Which of 12 sheets that contain selenium has a minimum direct gap of 1.988 eV, within 0.050 eV? The candidates are calculated one by one with PBEsol+D3(BJ) in GPAW. Values of the mean nearest-neighbour distance, known from earlier calculations, are tabulated below for all candidates.

```
candidate                           form  mean nearest-neighbour distance (Å)
SbAsTe2Se                   single layer                               2.8110
SnPbSe2                     single layer                               2.7362
GaSe       turned 180°, Se over a hollow                               2.4413
BiSbTe2Se                   single layer                               2.9356
In2SeS            turned 180°, S over Se                               2.5606
In2TeSe                     single layer                               2.7087
Al2TeSe                     single layer                               2.5353
BiSbTeSe2           parallel, Se over Se                               2.8624
Ga2SeS                          2 layers                               2.3939
Ga2TeSe                         2 layers                               2.4883
Al2SeS                      single layer                               2.3716
HgSnSe2                     single layer                               2.6574
```

Among sheets that contain selenium, a larger mean nearest-neighbour distance has mostly gone with a smaller minimum direct gap in earlier results, and the search makes use of this. For In2SeS, the first candidate, the calculated minimum direct gap is 1.521 eV. As the value falls short of the target, the next candidate is chosen with a smaller mean nearest-neighbour distance. This is GaSe (2.4413 Å), which yields 1.643 eV. The result lies below the target. Moving to a smaller mean nearest-neighbour distance, the next candidate is Al2SeS, at 2.3716 Å, and it gives 2.640 eV. A straight line through the last two results puts the target at a mean nearest-neighbour distance of about 2.4172 Å. Of those left, Ga2SeS comes nearest (2.3939 Å), and it gives 1.980 eV. The search is complete, since this crystal meets the target, 1.988 eV.